Young's modulus as a selection criterion for crystals of space group Imm2

Candidates are drawn from 12 crystals of space group Imm2, and for each in turn the Young's modulus is calculated with PBEsol in the unnamed code. The aim is a value of 39.1 GPa, within 6.0 GPa. The volume per atom of each candidate is known from earlier calculations and is listed below.

```
candidate     volume per atom (Å³)
Ga3Bi2P                      27.27
Al5As2P3                     21.37
Mg2Zn2CdSe5                  24.94
Ga2In3N5                     13.72
Li3Co4Ni2Ge3                 10.64
Ga5AsP3N                     18.53
Ga3As2P                      21.76
Ga3Sb2P                      25.41
Mg2Zn2CdTe5                  31.25
AlGaInAs3                    24.45
Sr2Ca2Bi2O                   28.57
ScGa2InO6                    11.28
```

Among crystals of space group Imm2, a larger volume per atom has mostly gone with a lower Young's modulus in earlier results, and the choice is guided by this.

1. Starting with Ga3Sb2P, one obtains 91.4 GPa.
2. The value lies above the target, so Sr2Ca2Bi2O, whose volume per atom of 28.57 Å³ is larger, is calculated next, giving 63.0 GPa.
3. Drawing a straight line through the two latest results gives a volume per atom of roughly 31.23 Å³. Mg2Zn2CdTe5, with 31.25 Å³, is nearest among those remaining and returns 42.0 GPa.

This crystal meets the target within the tolerance and is the one sought, found after three runs.